PBE+D3(BJ) calculations in VASP 6.6.1 are used to find the pressure that gives AgSbPCl (Amm2) a lattice parameter b of 3.735 Å. A result within 0.005 Å counts as a match. Only 0, 1.5, 3 and 4.5 GPa can be used as settings.

At 1.5 GPa, the first result is 3.774 Å. The value so far is too high. It is known that pressure usually shortens the lattice parameters. The next setting is therefore 3 GPa. It gives 3.749 Å.

A linear estimate from the last two runs puts the target near 3.8 GPa. The run is made at 4.5 GPa, the closest available setting. The result is 3.726 Å. 3 GPa and 4.5 GPa are neighbouring settings. The target of 3.735 Å lies between their results. Neither result is within the tolerance. The closer one is 4.5 GPa, with 3.726 Å. A straight line between the two results reaches 3.735 Å at about 3.9 GPa.